Adjusting biaxial strain in its plane to reach a target mean nearest-neighbour distance in BiSbSe3 (single layer)

The aim is to find the biaxial strain in its plane at which the mean nearest-neighbour distance of BiSbSe3 (single layer) reaches 2.908 Å, within 0.002 Å, using r2SCAN calculations in GPAW. For now, the runs are limited to the settings 0, +1.2, +2.4 and +4.8 %.

Starting at 0 %, the calculation gives 2.863 Å. The value so far is too low. Because stretching a crystal usually moves its atoms apart, the next run uses +1.2 %, which gives 2.874 Å. Next, +4.8 % is chosen as the setting nearest to +4.9 %, where a straight line through the last two runs meets the target. It gives 2.909 Å. That is close enough to 2.908 Å, and the search stops after three runs.